The question addressed was at which strain along [001] under uniaxial stress the volume per atom of W3MoS8 (Imm2) attains 16.60 Å³, within 0.02 Å³. It was answered by PET-OMAD-S+D3(BJ) calculations performed with UPET. Only the settings -1.2, 0, +1.2 and +2.4 % can be used for the runs.

The starting point was 0 %, for which 16.47 Å³ was found.

A value that is too low has been obtained up to this point. Since stretching a crystal usually gives it more volume, the setting +2.4 % is selected next, and the result is 16.71 Å³.

According to a straight line through the last two runs, the target lies at about +1.3 %. The closest setting available, +1.2 %, gave 16.59 Å³.

The tolerance is met, and the search is concluded with three runs in total.

In the table below, each run described above is given in the order of execution.

```
strain (%),volume per atom (Å³)
0,16.47
2.4,16.71
1.2,16.59
```